In this exercise we ask at which pressure the mean nearest-neighbour distance of Al2NiCuRu2 (P4mm) reaches 2.5177 Å, within 0.0030 Å. We answer the question with PBEsol calculations in Quantum ESPRESSO. The calculations in this exercise can only be run at the following settings: 0, 5, 10 and 20 GPa.

At 10 GPa, where we start, the calculation gives 2.4807 Å.

Since the value is too low and pressure usually brings the atoms closer together, there is no need to test settings on the other side. The next run, at 0 GPa, produces 2.5187 Å. This meets the target of 2.5177 Å within the tolerance, and the search is complete.